Calculations with PBEsol in the unnamed plane-wave code were used to find the strain along [001] under uniaxial stress that brings the volume per atom of ScTaPb2O6 (Amm2) to 13.646 Å³ within 0.008 Å³. Calculations are available only at -1, -0.5, 0, +0.5 and +1 %.

The initial calculation at 0 % yields 13.602 Å³. It is known that stretching a crystal usually gives it more volume. As the value so far is too low, the next run used +1 % and yielded 13.681 Å³.

A straight line through the last two runs reaches the target at about +0.56 %. The nearest available setting is +0.5 %, which gives 13.641 Å³. This meets the target within the tolerance, so the search terminates.